At which strain along [010] under uniaxial stress does the density of AlIn5As6 (Cm) equal 5.297 g/cm³, within 0.004 g/cm³? Calculations with PBE+D3(BJ) in CP2K 2026.2 settle it. Only -2, -1, 0, +1 and +2 % can be used. Other settings are not available for runs.

The first run is at 0 %. It gives 5.252 g/cm³. So far the result is too low. Since stretching a crystal usually lowers its density, the search moves to -1 %. That run gives 5.274 g/cm³. A linear estimate from the last two runs points to about -2.0 %. The closest setting that can be used is -2 %. The result there is 5.298 g/cm³. That is close enough to 5.297 g/cm³. No further runs are needed.